## Finding a wanted band gap among crystals that contain tin

The task is to find which of 12 crystals that contain tin has a band gap of 2.930 eV, within 0.080 eV. The band gap is calculated for one candidate at a time, with WC in FLEUR. Relaxation of the structures was done first, with PBE. Known values of the mean atomic mass for the candidates are these.

<table>
<tr><th>candidate</th><th>mean atomic mass (u)</th></tr>
<tr><td>SnPbTeSe (R3m)</td><td>133</td></tr>
<tr><td>GeSn2Se3 (P-3m1)</td><td>91</td></tr>
<tr><td>Zn6SnPbO2 (Fm-3m)</td><td>75</td></tr>
<tr><td>BaSn3Pb2O9 (P4/mmm)</td><td>70</td></tr>
<tr><td>HfSnO4 (Cmmm)</td><td>60</td></tr>
<tr><td>La2In3Sn2Pb (Pmmm)</td><td>133</td></tr>
<tr><td>Ti3Sn (Cu3Au type)</td><td>66</td></tr>
<tr><td>Si2GeSnO8 (Pm)</td><td>31</td></tr>
<tr><td>Ca2TiSnO6 (P4/mmm)</td><td>34</td></tr>
<tr><td>CoCuSnBi (P3m1)</td><td>113</td></tr>
<tr><td>Mg4SiSnO8 (F-43m)</td><td>27</td></tr>
<tr><td>SiSn3O8 (R-3)</td><td>43</td></tr>
</table>

Earlier results for crystals that contain tin show a trend. Those with a higher mean atomic mass mostly have a smaller band gap. This guides the choice. The rule applies only to crystals that contain tin. The search starts with Si2GeSnO8. The result is 2.023 eV. The result is too low. Next comes Mg4SiSnO8, with a lower mean atomic mass of 27 u. Its value is 2.891 eV. That is the crystal looked for. No further candidates are needed.